# Finding the biaxial strain in the (10-10) plane at which GaIn3N4 (P3m1) reaches a target density

The aim is to find the biaxial strain in the (10-10) plane at which GaIn3N4 (P3m1) has a density of 6.323 g/cm³, to within 0.010 g/cm³. I use CHGNet 0.3.0 in the chgnet package. Available settings: 0, +1.2, +2.4 and +3.6 %. Calculations at other settings are not possible.

Run one, at 0 %: 6.516 g/cm³.

So far the result is too high. Because stretching a crystal usually lowers its density, the next run used +2.4 %. It gives 6.387 g/cm³.

Drawing a straight line through the last two results puts the target near +3.6 %. At +3.6 %, the nearest setting, I obtain 6.323 g/cm³.

That meets the target: at +3.6 %, the value is 6.323 g/cm³, after three runs.